Here the task is to pick, out of 14 crystals that contain zirconium, one whose density of states near the Fermi level is 0.40 states/eV per atom, within 0.04 states/eV per atom. Each candidate is run separately with PBE in VASP. Based on earlier calculations, the candidates have the following volume per atom:

| candidate | volume per atom (Å³) |
|---|---|
| ZrTiSi2 (Pmmm) | 16.4 |
| ZrTa2Si6 (C222) | 15.3 |
| ZrTaN2 (P4/mmm) | 11.4 |
| ZrHf3C4 (R-3m) | 12.7 |
| Zr3HfGe2C2 (Cmm2) | 21.1 |
| MgZr3 (Cu3Au type) | 22.4 |
| ZrHfRu3N5 (Imm2) | 10.9 |
| Zr2Hf2C3N (R-3m) | 12.6 |
| ZrHf3TiN5 (Imm2) | 11.4 |
| ZrHfIr6B (P4mm) | 14.9 |
| ZrWSe5 (I4mm) | 41.3 |
| ZrHf2NbN4 (Pmm2) | 11.6 |
| ZrHf2CN2 (Imm2) | 12.1 |
| ZrTi (CsCl type) | 19.9 |

The choice is guided by a trend seen in earlier results for crystals that contain zirconium: a larger volume per atom mostly goes with a higher density of states near the Fermi level. I began with Zr2Hf2C3N and got a density of states near the Fermi level of 0.17 states/eV per atom. That is too low, so a crystal with a larger volume per atom comes next: ZrTiSi2, whose volume per atom is 16.4 Å³. It gives 0.53 states/eV per atom. A straight line through the last two results puts the target at a volume per atom of about 15.0 Å³. Of those left, ZrHfIr6B comes nearest (14.9 Å³), and it gives 0.40 states/eV per atom. With that, the search is over, since this crystal meets the target within tolerance.